It is to be determined which of 9 films with (110) faces that contain phosphorus reaches an ionisation energy of 4.28 eV, with a tolerance of 0.03 eV. The calculations are run one candidate at a time in VASP, with PBEsol. From earlier calculations, the following values of band gap are available for the candidates:

```
candidate,crystal structure,film,band gap (eV)
CdSnP2(110),I-42d,4.2 Å,1.3
InP(110),zinc blende,14.5 Å,1.0
In5Sb2P3(110),–,"10 Å, Sb at the surface",0.2
MgSiP2(110),I-42d,16.2 Å,1.1
BP(110),–,"10 Å, P at the surface",0.4
Al7As5P2(110),–,"14 Å, P at the surface",0.7
ZnSnP2(110),I-42d,7.9 Å,0.6
LuPO4(110),I4_1/amd,9.6 Å,4.7
In5Sb3P2(110),–,"12 Å, P at the surface",0.3
```

Earlier results for films with (110) faces that contain phosphorus show that those with a larger band gap mostly have a higher ionisation energy. This was used to guide the choice of candidates.

A first calculation for InP(110) yields 5.18 eV. The value lies above the target, and a candidate with a smaller band gap is taken: In5Sb3P2(110) (0.3 eV), which gives 4.74 eV. The result is above the target. In5Sb2P3(110), whose band gap is smaller (0.2 eV), is calculated next, and 4.26 eV is obtained. With this, the sought crystal is found, and no further candidates were calculated.